### Setting the volume per atom of SrClF (P4/nmm) by varying the biaxial strain in the (001) plane

Using PBEsol in Quantum ESPRESSO, we search for the biaxial strain in the (001) plane at which the volume per atom of SrClF (P4/nmm) equals 19.02 Å³, give or take 0.04 Å³. Since calculations could be done at -2.4, -1.2, 0, +1.2 and +2.4 % only, the question must be answered among these values.

Starting at 0 %, we find 19.21 Å³. The value so far is too high. Since stretching a crystal usually gives it more volume, the next setting to try is -2.4 %, which gives 18.80 Å³. A straight line through the last two runs reaches the target at about -1.1 %. The nearest available setting is -1.2 %, which gives 19.01 Å³. That is close enough to 19.02 Å³, and the search stops after three runs.